### Which of the crystals that contain platinum has the wanted density

The question is which of 12 crystals that contain platinum has a density of 21.7 g/cm³, within 0.5 g/cm³. The density is calculated with HSE06 in the unnamed code, one candidate at a time.

Already known for all of them, the mean atomic mass is shown in the following table.

```
candidate     structure  mean atomic mass (u)
Pd3PtSi8          Pm-3m                  61.6
PdPt             P4/mmm                 150.8
Nb2Al3Pt       P6_3/mmc                  77.0
PtSiGe     half-Heusler                  98.6
PtGe2              Pnnm                 113.4
PtSi2          fluorite                  83.8
Al2Ni5Pt         I4/mmm                  67.8
Sr2LiPt             R3m                  94.3
Pt3Re            I4/mmm                 192.9
CuPt3            P4/mmm                 162.2
V2Zn5Pt            C222                  78.0
TiAu4Pt4             Cm                 179.6
```

Earlier results for crystals that contain platinum show that those with a higher mean atomic mass mostly have a higher density, and this guides the choice of candidates.

The first candidate is Nb2Al3Pt, with a calculated density of 8.3 g/cm³. To bring the result up, a crystal with a higher mean atomic mass is needed, and Pt3Re, with a mean atomic mass of 192.9 u, gives 21.7 g/cm³. The calculation for Pt3Re gives 21.7 g/cm³, close enough to 21.7 g/cm³. In all, two runs were needed.